At which biaxial strain in the (0001) plane does the band gap of CsMgCl3 (P6_3/mmc) come to 7.21 eV, within 0.01 eV? This is determined here with PBE0@PBE calculations carried out in GPAW. All structures entering these calculations had previously been relaxed with PBE. Runs can be carried out only at -0.5, 0, +0.5 and +1 %, so the answer has to be found among these settings.

As a starting point, a run at +0.5 % yields 7.18 eV. The value lies below the target. Since one run alone does not indicate the direction to take, a second calculation is done at -0.5 %, which gives 7.24 eV. Drawing a straight line through the last two runs places the target near 0.00 %. The closest setting that can be used is 0 %, and there the result is 7.21 eV. This is close enough to the target to end the search, which took three runs in total.

All runs described in this section appear in the following table, listed in the sequence in which they were made.

| strain (%) | band gap (eV) |
|---|---|
| 0.5 | 7.18 |
| -0.5 | 7.24 |
| 0 | 7.21 |